The question is which of 12 crystals that contain chromium reaches a net spin moment per atom of 0.613 μB, with a tolerance of 0.040 μB. PBEsol calculations in VASP 6.6.1 test one candidate at a time. Each candidate's mean nearest-neighbour distance is known from earlier calculations and appears in the following table.

| candidate | structure | mean nearest-neighbour distance (Å) |
|---|---|---|
| VCrSe2 | P-3m1 | 2.548 |
| BaCr2Sb2S | P4/mmm | 2.652 |
| CrInBr3 | P2_1/c | 2.626 |
| Li2CrO2 | P-3m1 | 1.985 |
| NbCr2N3 | Immm | 2.038 |
| CrNiAs | P-62m | 2.375 |
| Na2CrNiF7 | Imma | 1.994 |
| CrMoN2 | P-6m2 | 2.070 |
| HfTi2CrN4 | Cmmm | 2.098 |
| Cr2CuS4 | spinel | 2.259 |
| CrSb | zinc blende | 2.610 |
| Cr3MoO8 | P2/m | 1.891 |

Earlier results for crystals that contain chromium link mean nearest-neighbour distance and net spin moment per atom: where the mean nearest-neighbour distance is larger, the net spin moment per atom is mostly larger. This rule guides the search. The first calculation, for CrSb, gives 1.500 μB. The result is too high. Next is Li2CrO2, whose mean nearest-neighbour distance is smaller at 1.985 Å, and it gives 0.795 μB. Too high, so the search moves to a smaller mean nearest-neighbour distance. Cr3MoO8, at 1.891 Å, gives 0.591 μB. This crystal meets the target within the tolerance, which ends the search.